I go through 10 crystals of four elements one by one, calculating the maximum zone-centre phonon frequency without LO shift with PET-OMat-S in UPET, until one is within 20.00 cm⁻¹ of 730.47 cm⁻¹. Known mean atomic mass of each candidate:

```json
[
  {"candidate": "Co2SbAsSe2", "structure": "P2_1", "mean atomic mass (u)": 79},
  {"candidate": "Cu2GePbSe4", "structure": "I-4", "mean atomic mass (u)": 90},
  {"candidate": "YFe2ReSi2", "structure": "Cmmm", "mean atomic mass (u)": 74},
  {"candidate": "BaSrZr2Se6", "structure": "P-6m2", "mean atomic mass (u)": 88},
  {"candidate": "Hf3Al2W3C4", "structure": "P-3m1", "mean atomic mass (u)": 99},
  {"candidate": "In8Te6SeS", "structure": "Cmm2", "mean atomic mass (u)": 112},
  {"candidate": "Al2GaB2N5", "structure": "R3m", "mean atomic mass (u)": 22},
  {"candidate": "NbSi3Ge3C", "structure": "R3m", "mean atomic mass (u)": 51},
  {"candidate": "HfTaNb4N6", "structure": "P3m1", "mean atomic mass (u)": 68},
  {"candidate": "MnCoNiPt", "structure": "Pmmm", "mean atomic mass (u)": 92}
]
```

For crystals of four elements, earlier results suggest that the maximum zone-centre phonon frequency without LO shift is mostly lower where the mean atomic mass is higher. I pick candidates on that basis.

1. First candidate: Al2GaB2N5. Its maximum zone-centre phonon frequency without LO shift comes out as 1149.09 cm⁻¹.
2. Above target, so I go to NbSi3Ge3C, with a higher mean atomic mass of 51 u, and get 734.41 cm⁻¹.

This crystal meets the target of 730.47 cm⁻¹, and the search is over.